### Selecting a crystal with a target Grüneisen parameter from crystals that contain boron

We searched 10 crystals that contain boron for a crystal whose Grüneisen parameter equals 1.44 to within 0.03, calculating one candidate at a time with PET-OMAD-S in UPET.

Values of the formation energy from earlier calculations are given for all candidates in the table that follows.

| candidate | structure | formation energy (eV/atom) |
|---|---|---|
| GaBN2 | P-4m2 | -0.665 |
| GaB2Sb3 | P3m1 | 0.327 |
| B2PN | Cm | -0.383 |
| Nb2BAs | P6_3/mmc | -0.735 |
| InBPN | P3m1 | -0.195 |
| Y3ZrB8 | P6/mmm | -0.737 |
| Hf3AlB8 | P6/mmm | -0.770 |
| CuBS2 | I-42d | -0.428 |
| AlBPN | P3m1 | -0.804 |
| LuZr2B6 | R-3m | -0.932 |

The choice was guided by earlier results for crystals that contain boron, in which a higher formation energy mostly went with a smaller Grüneisen parameter.

The first candidate was GaBN2, for which the Grüneisen parameter came out as 0.99. The next candidate, LuZr2B6, was chosen for its lower formation energy of -0.932 eV/atom, because the previous value was too low. It gave 2.63. From the last two results, a straight line indicated a formation energy of about -0.738 eV/atom. Of the crystals not yet calculated, Y3ZrB8 (-0.737 eV/atom) was closest and gave 1.48. A straight line through the last two results placed the target at a formation energy of about -0.730 eV/atom. Of the remaining candidates, Nb2BAs came closest (-0.735 eV/atom) and gave 1.42. With this result, the crystal that was looked for had been found.